Shear strain between [001] and [100] and the mean nearest-neighbour distance of TiCu (P4/nmm)

Calculations with HSE06 in the unnamed code were used to find at which shear strain between [001] and [100] the mean nearest-neighbour distance of TiCu (P4/nmm) came to 2.5934 Å, within 0.0010 Å. The settings open to the runs were limited to 0, +0.75, +1.5 and +2.25 %.

The search began at +0.75 %, which gave 2.5865 Å. The value was below the target. With only one run the direction was unknown, so a second run followed at +1.5 %, giving 2.5789 Å. A linear estimate from the last two runs put the target at about +0.07 %, so the next run was at 0 %, the closest setting available. It gave 2.5941 Å. That value was close enough to 2.5934 Å, and the search stopped there, having taken three runs.

Every run mentioned above appears in the table below, in the order it was made.

\begin{tabular}{lr}
\hline
strain (\%) & mean nearest-neighbour distance (Å) \\
\hline
0.75 & 2.5865 \\
1.5 & 2.5789 \\
0 & 2.5941 \\
\hline
\end{tabular}